## Finding the right strain along [010] under uniaxial stress for a chosen volume per atom in Al6NiCu2Ru3 (Cmmm)

The task is to find the strain along [010] under uniaxial stress at which Al6NiCu2Ru3 (Cmmm) has a volume per atom of 12.737 Å³, within 0.010 Å³, using PET-MAD-S 1.6 calculations in UPET 0.3.1. The calculations can only be run at a fixed set of settings: -3.6, -2.4, -1.2 and 0 %.

To begin with, a calculation at 0 % yields 12.914 Å³.

The result so far is too high, and physics points the way: stretching a crystal usually gives it more volume. Moving accordingly to −2.4 % gives 12.744 Å³. That meets the target: at −2.4 %, the value is 12.744 Å³, after two runs in all.